Goal: among 14 crystals that contain rubidium, one with a band gap of 1.1 eV, within 0.2 eV. Candidates run one by one with LDA in Quantum ESPRESSO 7.5. Structures were relaxed beforehand with PBE.

Each candidate with its known mean atomic mass:

```
candidate             mean atomic mass (u)
RbIO3 (R3m)                             52
RbNa3F4 (Pm-3m)                         29
Rb2WCl6 (Fm-3m)                         63
RbNa3F4 (Cmmm)                          29
RbVCl3 (P6_3/mmc)                       49
RbScCuN2 (P-4m2)                        44
Rb6AlTlO6 (Cm)                          60
Rb2PdCl6 (Fm-3m)                        54
RbBrO3 (R3m)                            43
Rb5ICl4 (P4/mmm)                        70
CsRbSnBr2Cl4 (I-4m2)                    71
Rb6ScAlO6 (Cm)                          49
RbNa3F4 (Imma)                          29
Rb2PdC2 (P-3m1)                         60
```

Earlier results for crystals that contain rubidium show that those with a higher mean atomic mass mostly have a smaller band gap. This guides the choice.

Run 1 is Rb2WCl6, with band gap at 0.0 eV. That is too low, so the next candidate has a lower mean atomic mass: Rb2PdCl6, with 54 u. It gives 1.2 eV. This crystal meets the target of 1.1 eV within tolerance. Search ends.